**Screening crystals of the CsCl type by density**

We search 13 crystals of the CsCl type for one with a density of 8.027 g/cm³, within 0.300 g/cm³. One candidate at a time is calculated with r2SCAN+rVV10 in VASP 6.6.1. The mean atomic mass is known for all candidates and is given below.

```
candidate  mean atomic mass (u)
CsH                       66.96
HfN                       96.25
CaSe                      59.52
CaO                       28.04
BAs                       42.87
BBi                      109.89
KBr                       59.50
CuI                       95.22
PbSe                     143.09
KF                        29.05
LiF                       12.97
LaN                       76.46
TiAl                      37.42
```

Earlier results for crystals of the CsCl type show that those with a higher mean atomic mass mostly have a higher density. This rule guides the choice of the next candidate. The first candidate is TiAl. Its density comes out as 3.913 g/cm³. The result is below the target. The next choice is a crystal with a higher mean atomic mass: LaN, at 76.46 u. It gives 8.092 g/cm³. This matches the target of 8.027 g/cm³ within the tolerance, so this crystal is the one we are looking for.